At which pressure does Co3NiSi4 (R3) reach a mean nearest-neighbour distance of 2.2981 Å, within 0.0008 Å? We settle this with PBEsol calculations done in VASP. The setup allows runs at 0, 1.5, 3 and 6 GPa only, and nothing in between.

Our first calculation was done at 1.5 GPa. It gives 2.3016 Å. Our current value was too high. Physics helps here: pressure usually brings the atoms closer together. That fixes the side of the next setting, 3 GPa, and the run there gave 2.2977 Å. That meets the target of 2.2981 Å within the tolerance, which ends the search after two runs.